**Matching a target band gap within crystals of space group R3m that contain selenium**

Among 10 crystals of space group R3m that contain selenium, we look for a band gap of 1.311 eV, within 0.100 eV, by computing one candidate at a time with r2SCAN in GPAW. We list the formation energy of all candidates, taken from earlier calculations, in the table below.

```
candidate   formation energy (eV/atom)
ZnCdTeSe                        −0.676
Zn3CdSe3S                       −0.841
CuGeBiSe                        −0.055
Ca2TeSe                         −1.803
Zn3CdTe3Se                      −0.608
CdSnSeS                         −0.530
CuGeSbSe                        −0.134
ZnAlPSe                         −0.796
CuGeAsSe                        −0.197
ZnBiAsSe                        −0.328
```

The choice of candidates follows a trend seen in earlier results for crystals of space group R3m that contain selenium. In these, a higher formation energy usually comes with a smaller band gap.

The search begins with Ca2TeSe, which yields 3.063 eV.

To bring the value down, we move to Zn3CdSe3S, which has a higher formation energy (−0.841 eV/atom). Its result is 1.677 eV.

From a straight line through the two most recent results, the target corresponds to a formation energy of about −0.587 eV/atom. The closest remaining crystal is Zn3CdTe3Se (−0.608 eV/atom), with a result of 1.353 eV.

This makes it the crystal sought, and the search stops here.